Which of 13 crystals of space group Pm that contain sulfur has a band gap of 0.63 eV, within 0.10 eV? The band gap is calculated with HSE06@PBE in GPAW, one candidate at a time. Before these runs the structures were relaxed with a different method, PBEsol.

Known mean atomic mass for all candidates:

| candidate | mean atomic mass (u) |
|---|---|
| BaCdC2S2N2Cl2 | 44 |
| Mg2ZnCdS2O2 | 40 |
| MgCd3TeSe2S | 85 |
| Ag6WGeS8 | 73 |
| Ga4TeSeS2 | 69 |
| MgZnCd2S4 | 55 |
| Cd4Te3S | 108 |
| Zn6Cd2TeSeS6 | 64 |
| Pb2SeSO6 | 62 |
| Ba2SeSO6 | 48 |
| Pb6Te2Se3S | 147 |
| Mg3Zn5Se4S4 | 53 |
| Zn4SeS3 | 55 |

In earlier results for crystals of space group Pm that contain sulfur, a smaller band gap was mostly found together with a higher mean atomic mass. This steers the choice.

Began with Ag6WGeS8 and got 1.76 eV.

That is above the target. Moved to a higher mean atomic mass with Cd4Te3S, at 108 u. Result: 1.11 eV.

Too high, so next a crystal with a higher mean atomic mass: Pb6Te2Se3S (mean atomic mass 147 u), which gives 0.69 eV.

This crystal meets the target of 0.63 eV. Search ended after three runs.